Calculations with PET-OMat-S in UPET, one candidate at a time, are to find which of 13 crystals of space group Cm has a minimum optical phonon frequency of 51.47 cm⁻¹ within 4.00 cm⁻¹. Earlier calculations give the bulk modulus of each candidate, as listed in the table below.

| candidate | bulk modulus (GPa) |
|---|---|
| Al4In2P5N | 77 |
| Cu3Sn2Sb2 | 68 |
| Ta3Si3C5 | 220 |
| Al6PN5 | 156 |
| Al3NiRu3 | 193 |
| GaIn2As2N | 68 |
| Y2Sc3InP6 | 85 |
| TaNb3Sb2As2 | 145 |
| AlGa3In2N6 | 149 |
| Sc2FeSbO6 | 54 |
| AlGa5Bi6 | 36 |
| Ba4Y2ScAlSe10 | 29 |
| NbWAs2P2 | 141 |

Among crystals of space group Cm, a higher bulk modulus has mostly come with a higher minimum optical phonon frequency in earlier results, which guides the selection.

The calculation for AlGa5Bi6, taken first, yields 26.98 cm⁻¹. Since the result is too low, Y2Sc3InP6 is taken next, with its higher bulk modulus of 85 GPa. It gives 57.90 cm⁻¹. A straight line through the two latest results suggests a bulk modulus near 75 GPa. The remaining crystal closest to it is Al4In2P5N (77 GPa), with a result of 54.16 cm⁻¹. The crystal sought is thus found, its value meeting the target of 51.47 cm⁻¹ within the tolerance.